The question was at which biaxial strain in the (0001) plane the minimum direct gap of Ba2TlPCl2 (P-6m2) reaches 0.550 eV, within 0.020 eV. We answered it with MS2 calculations in GPAW 26.7.0. Only the settings 0, +1.5, +3 and +4.5 % were available for the runs.

The first run, at 0 %, gave 0.785 eV.
After the first run at the end of the range gave too high a value, the only settings left were on one side of it. We ran +3 % next. The result was 0.598 eV.
The last step went the right way but not far enough, so the next run was at +4.5 %, further on. It gave 0.505 eV.
We found no setting that hit 0.550 eV within the tolerance. The neighbouring settings +3 % and +4.5 % fell on either side of it, and the closer result came from +4.5 %, at 0.505 eV. A straight line through both results crossed the target near +3.8 %.